Finding the share of Au replaced by Pd at which Au (bcc) reaches a wanted mean nearest-neighbour distance

Here I determine the share of Au replaced by Pd at which Au (bcc) reaches a mean nearest-neighbour distance of 2.737 Å, within 0.008 Å, by calculation with PET-MAD-S 1.6 in UPET. For the calculations, I am limited to 0, 25, 50, 75 and 100 %.

The first run, at 25 %, gives 2.814 Å. This is too high, and one run does not tell me which way to go, so I try 0 %. It gives 2.850 Å. The straight line through the last two runs crosses the target at about 78 %. I therefore calculate at 75 %, the nearest setting, which yields 2.733 Å. That is close enough to the target of 2.737 Å, and I stop.